**Si3GeSn2 (Imm2): setting the mean nearest-neighbour distance by biaxial strain in the (001) plane**

Search log for Si3GeSn2 (Imm2): which biaxial strain in the (001) plane gives a mean nearest-neighbour distance of 2.4691 Å, with a tolerance of 0.0020 Å? Each point is an r2SCAN calculation in VASP. Available settings for the runs: -2, -1, 0, +1 and +2 %, and no others.

A first run is made at 0 % and gives 2.4806 Å.

Because stretching a crystal usually moves its atoms apart, a value that is too high means stepping toward -1 %. Result: 2.4701 Å. That is within tolerance, so the search stops here.